Screening crystals that contain nitrogen for a target density

To find which of 12 crystals that contain nitrogen reaches a density of 2.878 g/cm³, to within 0.200 g/cm³, the candidates go through PBEsol calculations in GPAW one at a time.

The mean atomic masses of all candidates are known from the start:

| candidate | structure | mean atomic mass (u) |
|---|---|---|
| YSc4N5 | I4/m | 34 |
| HfTiVN3 | P3m1 | 53 |
| Ca3AsN | Pnma | 42 |
| K2SrNiN6O12 | Fm-3 | 23 |
| Rb2Ti2Au2PN3 | Fmm2 | 73 |
| HfSi4GeN8 | I-4 | 34 |
| TaMoN2 | Imm2 | 76 |
| ZrV2N3 | P-3m1 | 39 |
| Y3GaN4 | P-43m | 49 |
| In2PN | R3m | 69 |
| MoN | rock salt | 55 |
| ZrNbSi2N4 | Cmmm | 37 |

Within crystals that contain nitrogen, earlier results link a higher mean atomic mass to a higher density in most cases. That link steers the choice. The search starts with YSc4N5, whose density turns out to be 4.776 g/cm³. Since the result is too high, the search turns to K2SrNiN6O12, whose mean atomic mass is lower at 23 u. Its result is 2.957 g/cm³. This crystal meets the target, and the search stops here.